The question here is which of 11 ruthenium-doped crystals that contain cobalt has a change in volume per atom of 1.31 %, within 0.05 %. We calculate the change in volume per atom one candidate at a time with MACE-MPA-0 in MACE.

From earlier calculations, we already know the distance to the site's neighbours of each candidate:

| candidate | crystal structure | defect | mean distance to neighbours (Å) |
|---|---|---|---|
| Co | fcc | Ru-doped, cell of 27 atoms | 2.53 |
| CoP3 | Im-3 | Ru-doped, cell of 32 atoms | 2.33 |
| TaCo2 | cubic Laves | Ru-doped, cell of 24 atoms | 2.45 |
| Al2CoNi | P4/mmm | Ru-doped, cell of 32 atoms | 2.51 |
| FeCo2Si | Heusler | Ru-doped, cell of 32 atoms | 2.51 |
| CoPt | P4/mmm | Ru-doped, cell of 32 atoms | 2.70 |
| Zr3Co2Ni2Si5 | Pmm2 | Ru-doped, cell of 24 atoms | 2.57 |
| AlCo | R-3m | Ru-doped, cell of 32 atoms | 2.63 |
| MnCoB4 | Pmm2 | Ru-doped, cell of 24 atoms | 2.17 |
| HfCo2Si2 | I4/mmm | Ru-doped, cell of 25 atoms | 2.31 |
| CoNiSi4 | R-3m | Ru-doped, cell of 24 atoms | 2.41 |

Among ruthenium-doped crystals that contain cobalt, earlier results show that a larger distance to the site's neighbours mostly comes with a smaller change in volume per atom. This guides which candidate we try next.

First up is Ru-doped AlCo, with a change in volume per atom of 0.92 %.

With the value below the target, Ru-doped Co is tried next for its smaller distance to the site's neighbours of 2.53 Å. The result is 1.37 %.

A straight line through the two latest results crosses the target at a distance to the site's neighbours of about 2.54 Å. So we pick Ru-doped Zr3Co2Ni2Si5, with 2.57 Å, and get 1.36 %.

This is the one, so we stop the search here.